For HfTiO4 (I4_1md), we look for the biaxial strain in the (001) plane that brings the volume per atom to 11.83 Å³, within 0.02 Å³. The runs are done with PBE in VASP. Runs can only be done at 0, +0.75, +1.5 and +2.25 %. Nothing in between is available.

The first run, at 0 %, gives 11.71 Å³. The value so far is too low. Since stretching a crystal usually gives it more volume, the next run moves to +0.75 %, which gives 11.84 Å³. This meets the tolerance, which ends the search after two runs. For exactly 11.83 Å³, interpolation between the runs suggests about +0.692 %.